At what strain along [001] under uniaxial stress does the band gap of Al3BP2N2 (P-4m2) come to 0.86 eV, give or take 0.01 eV? This search answers the question with HSE06 calculations run in VASP 6.6.1. The crystal structures used here had been relaxed beforehand with r2SCAN. Runs are available at 0, +0.8, +1.6 and +2.4 % and at no other settings.

The search opens with a run at +0.8 %, which gives 1.04 eV. The value lies above the target. One point does not show the direction of change, so we try 0 % next and get 1.13 eV. Fitting a straight line through the last two runs, we expect the target near +2.40 %. The closest setting available is +2.4 %, and there the result is 0.86 eV. With this result inside the tolerance, we stop after three runs.

The following table gathers the runs described above, kept in the order in which they were done.

```
strain (%)  band gap (eV)
0.8                  1.04
0                    1.13
2.4                  0.86
```